The aim of this part is to find the biaxial strain in the (001) plane at which the strain normal to the plane of PdPtSiGe (Pm) reaches 2.05 %, to within 0.20 %, using PBEsol calculations in VASP. Only the settings -2, -1, +1 and +2 % were available for the runs.

A first run was made at +1 % and gave -1.05 %. It is known that a crystal that is stretched in a plane usually gets thinner across it. As the current value was too low, this pointed towards -1 %, and that run returned 1.07 %.

According to a straight line through the last two points, the target lies at about -1.9 %. The nearest setting that can be used is -2 %, which gives 2.18 %. This value is sufficiently close to the target, and so no further runs were needed.